Which biaxial strain in the (001) plane gives FeNi (P4/mmm) a minimum optical phonon frequency of 376.39 cm⁻¹? We accept results within 2.00 cm⁻¹. The calculations use LAMMPS 22 Jul 2025 with EAM. Only a fixed set of settings can be used. These are -1, 0, +1 and +2 %.

We begin with +2 % and obtain 398.14 cm⁻¹.

The first run used the setting at one end of the range, and its result was too high. Only settings on one side remain. The next run uses 0 % and gives 376.35 cm⁻¹.

The result lies within the tolerance of the target value. We stop.